The band gap of Al2SbAs (P3m1) should come to 1.426 eV, within 0.008 eV. Calculations in PySCF with B3PW91 show at which biaxial strain in the (0001) plane this happens. Structure relaxation precedes these calculations and uses PBEsol. Runs are possible only at -3, -2, -1 and 0 %.

The first run, at 0 %, gives 1.357 eV. The opening run takes an extreme setting. Its value comes out too low, so only the settings on one side stay in play. Next is −1 %, which gives 1.431 eV. The value falls within the tolerance. No further run is needed.